For 12 crystals of three elements, the minimum direct gap is calculated successively with GLLB-SC in GPAW 26.7.0 until one is found with a value of 6.84 eV, within 0.30 eV. The crystal structures used in these calculations had previously been relaxed with PBE.

The mean atomic mass of each candidate is already known and is listed in the following table.

| candidate | structure | mean atomic mass (u) |
|---|---|---|
| HfSi3O8 | P3 | 32.56 |
| K6ZnTe4 | P6_3mc | 73.67 |
| NaYS2 | R-3m | 44.00 |
| ScAlO3 | R3c | 23.99 |
| AlGaO3 | R-3 | 28.94 |
| ZrPtGe | half-Heusler | 119.64 |
| YInN2 | P4/nmm | 57.94 |
| Na2OsO4 | P-62m | 42.89 |
| TlAsF6 | R-3 | 49.16 |
| CdZnS2 | P-4m2 | 60.48 |
| ZrHfO4 | P2_1 | 55.62 |
| Zn3Te2S | I-4m2 | 80.57 |

Earlier results for crystals of three elements show that those with a higher mean atomic mass mostly have a smaller minimum direct gap, and this tendency guides the choice of candidates. The search begins with YInN2, for which the calculation gives 1.88 eV. Because this value is below the target, the next calculation concerns ScAlO3, whose mean atomic mass is lower, at 23.99 u. It returns 8.09 eV. A straight line through the last two results places the target at a mean atomic mass of about 30.82 u. Among the remaining candidates, HfSi3O8 comes nearest, with 32.56 u, and gives 9.43 eV. For HfSi3O8, the result moved away from the target in spite of the rule of thumb. Evidently the mean atomic mass is not all that matters, and further candidates are considered. As the result is too high, ZrHfO4 is chosen next, its mean atomic mass of 55.62 u being higher. It produces 6.75 eV. The result matches the target of 6.84 eV, so this crystal is the one sought, found after four runs.